Strain normal to the plane of Co2GeSeS2 (P2_1) against biaxial strain in the (010) plane, aiming for a target value

For Co2GeSeS2 (P2_1), at which biaxial strain in the (010) plane does the strain normal to the plane come to -0.8 % within 0.1 %? This is settled by PBEsol calculations in GPAW 26.7.0. Only -2.4, -1.2, +1.2 and +2.4 % are on offer as run settings.

First run at +1.2 %: -0.4 %.

Because a crystal that is stretched in a plane usually gets thinner across it, and the current value is too high, +2.4 % is the setting to try next. It gives -0.8 %.

That is near enough to -0.8 %. Search finished after two runs.